The task is to find, among 8 crystals of space group P2/m, a crystal whose volume per atom is 14.04 Å³ within 0.20 Å³. Calculations with PBE in CP2K treat one candidate after another. Each candidate's mean atomic mass is already available, as listed here.

```
candidate  mean atomic mass (u)
ZrHfNb2O8                  48.6
ZrNb3                      92.5
CdCuF3                     46.6
ZrTiGe2                    71.1
CoNi2WSi8                  48.7
HfNb3                     114.3
TiNb3                      81.6
Y4SbClO4                   57.7
```

Earlier results for crystals of space group P2/m show that those with a higher mean atomic mass mostly have a larger volume per atom. This guides the choice among the candidates.

The first candidate is ZrNb3, with a volume per atom of 19.16 Å³.

The last value is too high. A lower mean atomic mass points to CoNi2WSi8, at 48.7 u, which gives 14.15 Å³.

This crystal is therefore the one sought, and the search ends after two runs.